Biaxial strain in the (001) plane required for a given minimum direct gap of Sc2InN3 (C2/m)

At what biaxial strain in the (001) plane does Sc2InN3 (C2/m) have a minimum direct gap of 1.29 eV, within 0.01 eV? Calculations with PBE in FLEUR MaX-R8.1 answer this. Runs exist for 0, +0.8, +1.6 and +2.4 % only.

The search begins at 0 %, with a result of 1.32 eV. Too high a value at the very first setting, which lies at one end of the range, leaves settings on one side only. Of these, +1.6 % is tried next and gives 1.26 eV. The last two runs, joined by a straight line, point to roughly +0.80 %. +0.8 % is the closest setting available and yields 1.30 eV. The search is complete after three runs, since the result lies within the tolerance.